Finding the biaxial strain in the (0001) plane that gives Cs2TiF6 (P-3m1) the wanted density

At which biaxial strain in the (0001) plane does the density of Cs2TiF6 (P-3m1) reach 4.40 g/cm³, within 0.01 g/cm³? We answer this with PBEsol calculations in Quantum ESPRESSO. We pick the answer from -1.5, -0.75, 0, +0.75 and +1.5 %, because those are the only settings we can run.

The first run, at 0 %, gives 4.34 g/cm³. So far the result is too low. We know that stretching a crystal usually lowers its density, so the next run uses -0.75 % and gives 4.37 g/cm³. Fitting a straight line to the last two runs puts the target near -1.50 %. We take -1.5 %, the closest setting, which yields 4.40 g/cm³. That is within the tolerance, so no further runs are needed.